This search seeks the biaxial strain in the (0001) plane for which Ti4ZnSnN2 (P-6m2) has an in-plane stress of 2.798 GPa, with a tolerance of 0.300 GPa. Each run is a PET-OMAD-S calculation performed in UPET. Calculations are available only at the following settings: -1, -0.5, +0.5 and +1 %.

The first run, at +0.5 %, gives 1.348 GPa. The result up to this point is too low. Given that more stretching needs more tensile stress, the setting +1 % is examined next. It gives 2.590 GPa. The result lies within the tolerance, so the search is concluded.